# Targeting a specified volume per atom in MoSeS (P-6m2) through control of strain along [0001] under uniaxial stress

This search seeks the strain along [0001] under uniaxial stress for which MoSeS (P-6m2) has a volume per atom of 18.36 Å³, with a tolerance of 0.02 Å³. Each run is an LDA calculation performed in VASP 6.6.1. Within this study, a crystal can be evaluated at -1, -0.5, 0, +0.5 and +1 % only.

The initial setting is 0 %. This gives 18.19 Å³. So far the value is too low. It is known that stretching a crystal usually gives it more volume. The search therefore moves to +1 %, and the result is 18.35 Å³. This is within the tolerance around the target, and no further runs are needed. The search required two runs in total.